The aim of this search is to find the strain along [001] under uniaxial stress at which the density of NbAs (I4_1md) reaches 8.097 g/cm³, within 0.008 g/cm³. Each setting is checked by a calculation with PBEsol in VASP. Runs are possible only at the following settings: 0, +1.2, +2.4 and +3.6 %.

Starting at 0 %, the workflow obtains 8.124 g/cm³.

It is known that stretching a crystal usually lowers its density. With the value so far too high, the workflow continues on the side this indicates and calculates +1.2 %, which yields 8.082 g/cm³. The search ends without a setting that satisfies the tolerance. Its best result comes from +1.2 %, at 8.082 g/cm³. Since the target of 8.097 g/cm³ falls between the values for the adjacent settings 0 % and +1.2 %, a linear estimate between them puts the matching setting near +0.8 %.